**Which biaxial strain in the (001) plane brings TiAlAs (Fdd2) to the set volume per atom**

The question is at which biaxial strain in the (001) plane the volume per atom of TiAlAs (Fdd2) comes to 16.7 Å³, within 0.1 Å³. It is settled by PBE calculations run in GPAW. The settings open to us are limited to 0, +1.2, +2.4 and +3.6 %.

The first run, at 0 %, gives 16.0 Å³. Next run: +1.2 %, chosen because the value is too low and stretching a crystal usually gives it more volume. It gives 16.3 Å³. By a straight line through the last two points, the target lies at about +2.8 %. The run at +2.4 %, the closest setting available, gives 16.7 Å³. Close enough to 16.7 Å³, and the search stops here.